At what strain along [1-100] under uniaxial stress does Zn5Te3S2 (R3m) have a mean nearest-neighbour distance of 2.4392 Å, to within 0.0006 Å? I find out with calculations in UPET 0.3.1, using PET-OMAD-S. For this question I am restricted to runs at -2.25, -1.5, -0.75 and 0 %.

The first run, at 0 %, gives 2.4432 Å. The value so far is too high. Since stretching a crystal usually moves its atoms apart, I move to -1.5 %, which gives 2.4352 Å.

The linear estimate through the last two points is -0.75 %. Taking the nearest available setting, -0.75 %, I obtain 2.4391 Å. This result lies close enough to 2.4392 Å, and the search ends after three runs.